### Pressure as a control parameter for the band gap of BN (P6_3/mmc)

The question addressed here is at which pressure the band gap of BN (P6_3/mmc) reaches 3.78 eV, within 0.03 eV. It is answered by PBEsol calculations in the unnamed code. Runs can be performed at -1, 0, 1.8, 4.2, 9, 18, 30, 45 and 60 GPa and at no other settings.

At 0 GPa, the first calculation yields 4.08 eV. The value exceeds the target. Since one run does not indicate the direction of change, a second calculation is made at 4.2 GPa. It gives 3.96 eV. A straight line through the last two runs reaches the target at about 10.5 GPa. The nearest available setting, 9 GPa, gives 3.87 eV. A linear estimate from the last two runs gives about 13.8 GPa. Since 18 GPa is the nearest available setting, it is used next, yielding 3.80 eV. This value meets the target of 3.78 eV within the tolerance, and no further run is needed.